At which pressure does the lattice parameter b of CaMg3H8 (Immm) reach 6.10 Å, within 0.01 Å? Calculations with PBE+D3(BJ) in SIESTA 5.4.2 answer this. Calculations are available only at 0, 1.5, 3, 4.5 and 6 GPa.

The first run, at 0 GPa, gives 6.32 Å. 3 GPa comes next and gives 6.16 Å. It was chosen because the value so far is too high and pressure usually shortens the lattice parameters.

The last two runs, joined by a straight line, point to about 4.1 GPa. At 4.5 GPa, the nearest available setting, the value is 6.10 Å. At 4.5 GPa, with 6.10 Å, the target of 6.10 Å is met after three runs.